Here the question is which of 13 crystals of space group I4/mmm gives an elastic constant C11 of 343.9 GPa. A deviation of 10.0 GPa is allowed. The elastic constant C11 is calculated candidate by candidate, using PET-OMat-S in UPET.

The table below shows the volume per atom for each candidate. These values come from earlier calculations.

```
candidate   volume per atom (Å³)
TaAl2Ni                     14.9
Y2AlN3                      13.2
ZrGa2Fe2                    15.4
ThRu2Si2                    17.4
Co5Ni4                      10.8
Au3Sn                       19.6
Ba2HfSe2S2                  29.3
Sn5Te4S                     31.4
Pt8Si3Ge                    16.1
TaAl2Co                     14.8
CsZr2P2                     31.2
ZrHf4C5                     12.6
CrCd2O4                     12.1
```

Earlier results cover crystals of space group I4/mmm. In them, the elastic constant C11 is mostly lower where the volume per atom is larger. This helps decide which candidate to try.

Start with CrCd2O4. The calculation gives 202.2 GPa. The value is too low. The next crystal, Co5Ni4, has a smaller volume per atom: 10.8 Å³. It gives 347.0 GPa. The search ends here. This crystal is the one sought.